One candidate at a time, PBEsol calculations in the unnamed code are used to find which of 10 crystals that contain sodium reaches a shear modulus of 8.7 GPa, to within 1.0 GPa. From earlier calculations, the formation energy is available for every candidate. These values are tabulated below.

| candidate | structure | formation energy (eV/atom) |
|---|---|---|
| NaLi2Sc3N3Cl3 | Cm | −1.6636 |
| NaLiAl2O4 | C222_1 | −2.6526 |
| NaLi4F5 | I4/mmm | −2.8619 |
| Na2Ag2TeSe | P4mm | −0.5489 |
| NaMg2AlTe4 | I-42m | −0.7116 |
| Na3ClF2 | C2/m | −2.3549 |
| NaZn2AlTe4 | I-42m | −0.4617 |
| NaZnP | P6_3mc | −0.3585 |
| Na2Ag7P3 | C2/m | 0.1040 |
| NaLi3H4 | Pm-3m | −0.3319 |

Previous results show that, for crystals that contain sodium, the formation energies and shear moduli mostly move in opposite directions: a higher formation energy goes with a lower shear modulus. The choice was made accordingly.

1. NaZn2AlTe4 is calculated first: 11.5 GPa.
2. Since the result is too high, NaLi3H4 follows, its formation energy being higher at −0.3319 eV/atom. It gives 33.4 GPa.
3. The result for NaLi3H4 moved away from the target, against the rule of thumb. The formation energy is therefore not all that counts. The search is continued. Since the result is too high, Na2Ag7P3 follows, its formation energy being higher at 0.1040 eV/atom. It gives 9.5 GPa.

With this result the search ends, since this crystal is the one being looked for.